### Selection among crystals of three elements by effective electron mass

Objective: identify which of 11 crystals of three elements has an effective electron mass of 0.54 mₑ, within 0.01 mₑ. The effective electron mass is calculated with PBE+D3 in CP2K, one candidate at a time. Structures: relaxed in advance with PBEsol, not with the method used for these values. Candidate minimum direct gaps from earlier calculations are tabulated below.

\begin{tabular}{lrr}
\hline
candidate & structure & minimum direct gap (eV) \\
\hline
Zn3CdO4 & Cm & 0.4 \\
SnTeO4 & Cmmm & 1.8 \\
SiGe3O8 & R-3 & 1.5 \\
GaInO3 & R3c & 1.8 \\
Na2GeO3 & Cmc2\_1 & 3.4 \\
Cd3SiO5 & P4/nmm & 1.0 \\
Ca4As2O & I4/mmm & 1.4 \\
Al5As4P & R3m & 2.1 \\
In2Ge2O7 & C2/m & 2.0 \\
Al5In2P7 & I-4m2 & 1.5 \\
BaClF & P4/nmm & 5.4 \\
\hline
\end{tabular}

Among crystals of three elements, minimum direct gap and effective electron mass mostly rise together in earlier results: a larger minimum direct gap goes with a larger effective electron mass. The search uses this.

The search starts with In2Ge2O7, which gives 0.24 mₑ. Since the value falls short of the target, BaClF is chosen next for its larger minimum direct gap of 5.4 eV. Result: 0.54 mₑ. This crystal is the one sought. The search is complete.